Our question is this: which pressure brings the elastic constant C12 of InN (wurtzite) to 130.9 GPa, to within 5.0 GPa? To find out, we run calculations with PBEsol in Quantum ESPRESSO 7.5. One practical point before we go on: calculations can be done only at 0, 5, 10, 15 and 20 GPa.

At 0 GPa, the first calculation gives 107.7 GPa. Here is what we know so far: the first run used the end of the range, and its value is too low. The remaining settings all lie on one side of it. Trying 5 GPa next, we get 132.6 GPa. This falls within the tolerance, so the search is finished.